A crystal with a chosen degree of spin polarisation near the Fermi level among crystals of two elements

I ask which of 14 crystals of two elements has a degree of spin polarisation near the Fermi level of 19.9 %, within 3.0 %, and calculate the degree of spin polarisation near the Fermi level for one candidate at a time with TM in VASP. Each candidate's mean atomic mass is given below. These values are known before the search starts.

```
candidate    structure  mean atomic mass (u)
Fe2Si            P-3m1                 46.59
Ni3Pt       Cu3Au type                 92.79
MnSn2           P4/mmm                 97.45
MnFe              R-3m                 55.39
CoCu         CsCl type                 61.24
MnZn2           P4/mmm                 61.90
MnCd2           P4/mmm                 93.25
MnTe       zinc blende                 91.27
FePd3       Cu3Au type                 93.78
VAu             P4/nmm                123.96
AlFe3            Fm-3m                 48.63
CoNi         CsCl type                 58.81
FeCo         CsCl type                 57.39
MnAl         CsCl type                 40.96
```

Among crystals of two elements, a higher mean atomic mass has mostly gone with a lower degree of spin polarisation near the Fermi level in earlier results. I let this guide which candidate to try. Beginning with FeCo, I get 55.5 %. Since the result lies above the target, I choose a candidate with a higher mean atomic mass. It is Ni3Pt (92.79 u), and the result is 68.8 %. The result for Ni3Pt moved away from the target, against the rule of thumb, so mean atomic mass is not all that counts. I continue the search. Since the result lies above the target, I choose a candidate with a higher mean atomic mass. It is VAu (123.96 u), and the result is 18.0 %. The search is complete after three runs, since this is the crystal sought.